Search for a target surface energy among films with (10-10) faces

The aim was to find which of 16 films with (10-10) faces has a surface energy of 1.67 J/m², within 0.10 J/m². Candidates were calculated one after another using PET-OMAD-S in UPET 0.3.1.

The table below lists the mean nearest-neighbour distance of each candidate, taken from earlier calculations.

```
candidate          crystal structure    film  mean nearest-neighbour distance (Å)
ZrTi2N3(10-10)                 P-3m1   5.3 Å                                1.946
TaNb2C3(10-10)                 P-3m1  10.9 Å                                2.120
Hf(10-10)                        hcp  16.4 Å                                3.067
Ta2NbC3(10-10)                 P-3m1   8.2 Å                                2.085
SnPb2Te2Se(10-10)              P-3m1  15.4 Å                                2.980
CuAu5Sn6(10-10)                P-3m1  11.2 Å                                2.725
AuSn(10-10)                NiAs type   7.6 Å                                2.766
Sn3Te2Se(10-10)                P-3m1   7.6 Å                                2.879
CuPtSn2(10-10)                 P-3m1  10.6 Å                                2.620
Pd2Si(10-10)                   P-62m  11.1 Å                                2.420
MgO(10-10)                  P6_3/mmc  12.1 Å                                1.997
Ta2Nb2BC(10-10)                P-3m1   8.1 Å                                2.172
ZrHf(10-10)                     R-3m   5.4 Å                                2.946
AlN(10-10)                  wurtzite  16.2 Å                                1.859
TiWC2(10-10)                    R-3m   5.3 Å                                1.995
YF3(10-10)                     P-3m1  10.2 Å                                2.223
```

For films with (10-10) faces, earlier results indicate that the surface energy is mostly lower where the mean nearest-neighbour distance is larger. The choice of candidates follows this trend. The first calculation, for TaNb2C3(10-10), gave 3.45 J/m². With the result above the target, we turned to CuAu5Sn6(10-10), whose mean nearest-neighbour distance of 2.725 Å is larger. It yielded 0.69 J/m². A linear estimate from the last two results places the target near a mean nearest-neighbour distance of 2.510 Å. The closest remaining candidate is Pd2Si(10-10) (2.420 Å), which gave 1.69 J/m². It is therefore the crystal that was looked for. The search required three runs.